Search for the biaxial strain in the (001) plane at which AlAs (zinc blende) reaches a set strain normal to the plane

Using UPET 0.3.1 with PET-OMat-S, I determine at which biaxial strain in the (001) plane the strain normal to the plane of AlAs (zinc blende) is −0.743 %, to within 0.100 %. The protocol allows runs at -1.5, -0.75, +0.75 and +1.5 % and at no other settings.

Run 1 is at +1.5 %. It gives −1.448 %. So far the value is too low. It is known that a crystal that is stretched in a plane usually gets thinner across it. I therefore choose −0.75 % as the next setting and obtain 0.669 %. Drawing a straight line through the last two runs puts the target at roughly +0.75 %. I take +0.75 %, the nearest available, and get −0.732 %. That meets the target of −0.743 % within the tolerance, and the search ends after three runs.

The following table records each of the runs above, in the order in which they were made.

```
strain (%),normal strain (%)
1.5,-1.448
-0.75,0.669
0.75,-0.732
```